For CdSe (zinc blende), I need the isotropic strain that brings the shortest interatomic distance to 2.628 Å, within 0.003 Å. The runs use PBEsol in the unnamed code. I have no settings other than -1.98, -0.3, 0 and +4.66 % to work with.

At -1.98 % the result is 2.581 Å. I need to correct a value that is too low. Given that stretching the lattice lengthens the bonds, the setting to try is 0 %. It yields 2.634 Å. A straight line through the last two runs reaches the target at about -0.22 %. The nearest setting available is -0.3 %, which gives 2.626 Å. This result is within the tolerance, so no further runs are needed.